## Finding a wanted formation energy among crystals that contain bismuth

Among 10 crystals that contain bismuth, one with a formation energy of -2.38 eV/atom is sought. The tolerance is 0.09 eV/atom. Candidates are calculated one after the other with PBE in the unnamed code.

The mean atomic mass needs no calculation here. The known values are listed below.

```
candidate,mean atomic mass (u)
HfPtBi (I4mm),194.2
KTi2BiO6 (Fm-3m),44.0
Na6BiSb (P-6m2),58.6
BaPd2BiSb (Pmm2),136.2
Sr2NbBiO6 (Amm2),57.3
PbBi (R-3m),208.1
SrMnBiAs (I4/mmm),106.6
Ba6GaBiO2 (P4/mmm),113.5
TaBiSe2O2 (Cmmm),96.6
CuAuSnBi (P3m1),147.1
```

Earlier results for crystals that contain bismuth show a trend. Those with a higher mean atomic mass mostly have a higher formation energy. This guides the choice. The rule applies only to crystals that contain bismuth.

The opening candidate is HfPtBi, with a result of -0.50 eV/atom. This lies above the target. The search moves to a lower mean atomic mass. The candidate is Na6BiSb (58.6 u), and it gives -0.41 eV/atom. The value for Na6BiSb lies further off than before. Other things besides the mean atomic mass matter. The search proceeds. To lower the result, the search moves to a lower mean atomic mass, selecting KTi2BiO6 (44.0 u). The value obtained is -2.32 eV/atom. It matches the target of -2.38 eV/atom. The search stops after three runs.